## Effect of pressure on the minimum direct gap of NaBiO3 (R-3)

This section determines the pressure at which NaBiO3 (R-3) has a minimum direct gap of 1.116 eV, within 0.008 eV, using PBEsol in SIESTA. Only the following settings are available for the runs: 0, 1.5, 3, 4.5 and 6 GPa.

A first run at 3 GPa results in 1.141 eV. Too high so far. A single run cannot show the direction, so the next run is at 4.5 GPa, which gives 1.179 eV.

Drawing a straight line through the last two results puts the target near 2.0 GPa, so the next run is at 1.5 GPa. It gives 1.099 eV. No setting reaches the target. The results for the neighbouring settings 1.5 GPa and 3 GPa lie on either side of 1.116 eV, but neither is within the tolerance. Closest is 1.5 GPa, at 1.099 eV. A straight line between the two results crosses 1.116 eV at about 2.1 GPa.

In the table that follows, each run is given in the order in which it was performed.

<table>
<tr><th>pressure (GPa)</th><th>minimum direct gap (eV)</th></tr>
<tr><td>3</td><td>1.141</td></tr>
<tr><td>4.5</td><td>1.179</td></tr>
<tr><td>1.5</td><td>1.099</td></tr>
</table>